Which of 11 crystals of space group P-3m1 has a mean nearest-neighbour distance of 3.0399 Å, within 0.0300 Å? The mean nearest-neighbour distance is calculated for one candidate at a time, with PBEsol in Quantum ESPRESSO. For every candidate, the mean atomic mass is known in advance and given below.

| candidate | mean atomic mass (u) |
|---|---|
| Zr2NbO6 | 41.3 |
| K3NaCr2O8 | 26.6 |
| ScGaN2 | 35.7 |
| Cd2HgF6 | 59.9 |
| In2AgF3 | 65.8 |
| Ti4In2CO | 56.1 |
| B2PN | 16.7 |
| MgCd2F6 | 40.3 |
| BaSn2Sb2 | 123.7 |
| HfNbAlC | 77.6 |
| Ba2SrNb3O9 | 52.3 |

For crystals of space group P-3m1, earlier results suggest that the mean atomic mass and the mean nearest-neighbour distance tend to rise together. Candidates with a higher mean atomic mass are therefore expected to have a larger mean nearest-neighbour distance.

For HfNbAlC, the first candidate, the calculated mean nearest-neighbour distance is 2.3725 Å.

The result lies below the target. The next candidate therefore has a higher mean atomic mass: BaSn2Sb2, at 123.7 u, which gives 3.0436 Å.

This is the crystal that was sought, and no further candidates need to be checked.